We want to find the strain along [0001] under uniaxial stress at which TiTa3Co8 (P3m1) has a uniaxial stress of 5.75 GPa, give or take 0.60 GPa. To do so, we run calculations with LDA in VASP 6.6.1. The calculations can only be carried out at a fixed set of settings, namely -1.5, -0.75, +0.75 and +1.5 %.

A first calculation at +0.75 % yields 2.76 GPa.

It is known that more stretching needs more tensile stress. Because the result obtained so far is too low, the next run uses +1.5 %, and it yields 5.43 GPa. The target of 5.75 GPa has now been reached closely enough, and the search finishes after two runs.